For Bi4Te3S3 (R3m), the aim is to find the biaxial strain in the (0001) plane at which the minimum direct gap comes to 0.34 eV within 0.01 eV. Calculations with LDA, carried out in SIESTA, settle the matter. Before these calculations were made, the structures had been relaxed with a different method, r2SCAN+D3(BJ). The search is confined to the settings -3, -1.5, 0, +1.5 and +3 %, since these are the only ones at which a run can be made.

A first calculation at 0 % yields 0.38 eV. The result exceeds the target. With only one run it is not yet known which way the setting should change, so a second run follows at -1.5 %, and it yields 0.44 eV.

On a linear estimate based on the last two runs the target lies at roughly +1.0 %. Of the settings available, +1.5 % comes closest, and there the result is 0.34 eV. With this value inside the tolerance, the search comes to an end.